This entry records a search for the share of Pb replaced by Zn at which PbSe (rock salt) has a lattice parameter a of 5.37 Å, to within 0.04 Å. All runs use MACE-MPA-0 in MACE. Calculations could be carried out only at the following settings: 0, 25, 50, 75 and 100 %.

The initial run at 25 % returned 6.05 Å.

As the value is too high and the direction is not yet known, a second point was calculated at 0 %. The result was 6.23 Å.

That step increased the distance to the target. The search was therefore continued on the other side, at 50 %, giving 5.85 Å.

The target was approached but not reached. The next run was therefore made further along, at 75 %, and it gave 5.62 Å.

Since the last step did not go far enough, 100 % was tried next. The result was 5.36 Å.

The target is thus met within the tolerance, and the search concludes.

Interpolation between the runs places exactly 5.37 Å near 99.0 %.